**Locating a specified maximum atomic spin moment among crystals that contain palladium**

Candidates: 12 crystals that contain palladium. The maximum atomic spin moment of each is calculated in turn with LDA in SIESTA until one reaches 0.777 μB within 0.070 μB. Structures: relaxed in advance with PBEsol, not with the method used for these values.

Candidate densities of states near the Fermi level from earlier calculations are tabulated below.

| candidate | DOS within 0.2 eV of the Fermi level (states/eV per atom) |
|---|---|
| Fe2Ni2PdPt3 (Pmm2) | 0.963 |
| MnFePd5Pt (Pmmm) | 0.728 |
| CoPd (R-3m) | 1.122 |
| Fe3CoPd3 (Cm) | 0.922 |
| Co6CuPd (Pmm2) | 0.984 |
| Fe5Co4Pd (P4/mmm) | 0.810 |
| ZnCo3Ni3Pd (P4mm) | 1.209 |
| NiPd (P-3m1) | 1.985 |
| Fe3Pd (Cmmm) | 1.069 |
| MnNi2Pd2Pt3 (Cmmm) | 1.440 |
| Co4PdPt3 (Pmmm) | 1.201 |
| FeCo6Pd (Pmm2) | 0.951 |

Earlier results for crystals that contain palladium show that a higher density of states near the Fermi level mostly goes with a smaller maximum atomic spin moment. This guides the choice among crystals that contain palladium. First run: Fe3Pd, giving 2.659 μB. Since the value exceeds the target, NiPd is chosen next for its higher density of states near the Fermi level of 1.985 states/eV per atom. Result: 0.771 μB. NiPd gives 0.771 μB, which meets the target. Search complete.